# Looking for the share of P replaced by As that gives CdGeP2 (I-42d) the wanted maximum zone-centre vibration frequency

At which share of P replaced by As does the maximum zone-centre vibration frequency of CdGeP2 (I-42d) come to 365 cm⁻¹, give or take 4 cm⁻¹? We answer this with PET-MAD-S 1.6 runs in UPET. The available settings are limited to 0, 25, 50, 75 and 100 %, and the answer must be sought among these.

At 0 % the first run comes out at 374 cm⁻¹.

Since the first run already used an extreme setting and its value was too high, the search can only move one way. 25 % is next and gives 365 cm⁻¹.

Close enough to 365 cm⁻¹, so we're done.